**The share of Sn replaced by Ge required for a chosen band gap in Si5Sn3 (Cm)**

In this exercise, the share of Sn replaced by Ge is varied until the band gap of Si5Sn3 (Cm) equals 0.459 eV within 0.020 eV. The values are calculated with AM05 using SIESTA 5.4.2. Only the settings 0, 66.7, 83.3 and 100 % may be used for runs. Intermediate values are not accessible.

A first calculation at 66.7 % gives a value of 0.318 eV. The value falls short of the target, but one run does not tell us which way to proceed. We therefore try 83.3 %, which gives 0.458 eV. The result is within the tolerance, so the target of 0.459 eV is met and no further runs are needed.